## Al2SeS (R3m): adjusting the biaxial strain in the (0001) plane to obtain a set density

The question was at which biaxial strain in the (0001) plane Al2SeS (R3m) would have a density of 2.923 g/cm³, to within 0.007 g/cm³. Calculations with PBE+D4 in CP2K were used to answer it. Runs were possible only at the settings -1.2, 0, +1.2 and +2.4 %, so the calculations were limited to these values.

The first setting tried was 0 %, and the result was 3.016 g/cm³.

At this point the value was too high. From physics, stretching a crystal usually lowers its density. Following this, +2.4 % was run next and gave 2.919 g/cm³.

The result was within the tolerance, and the search ended here after two runs.